The aim is a longitudinal speed of sound of 3.740 km/s for InAs (zinc blende), within 0.060 km/s, by changing the share of As replaced by Bi. Each setting was calculated with r2SCAN, using the unnamed code. Keep in mind that we can only run the calculations at 0, 25, 50, 75 and 100 %, so the answer has to be one of those settings.

A first run at 50 % gives 3.365 km/s. Since the result falls short and one run says nothing about the direction, the next step is simply a test at 25 %. That gives 3.713 km/s. This result is within the tolerance, which ends the search.